# A target density among crystals of space group F-43m that contain carbon

Out of 10 crystals of space group F-43m that contain carbon, we want the one with a density of 3.608 g/cm³, within 0.090 g/cm³. Candidates are calculated in turn with PBE, using VASP. Listed below is the known mean atomic mass for each of the candidates.

```
candidate  mean atomic mass (u)
SiC5                       14.7
Zr4C                       75.4
Sn2C3                      54.7
Y2C5                       34.0
SnC4                       33.4
SiB5C                      13.4
Li2GaC6                    17.3
MnSi4C                     29.9
B5C2                       11.2
Si4C3                      21.2
```

In earlier results for crystals of space group F-43m that contain carbon, the density was mostly higher where the mean atomic mass was higher. This tells us which candidate to try next. The first candidate is Y2C5, and its density comes out as 3.904 g/cm³. Too high. We move to a lower mean atomic mass and take MnSi4C, with 29.9 u, which gives 3.632 g/cm³. So this crystal is the one we were looking for.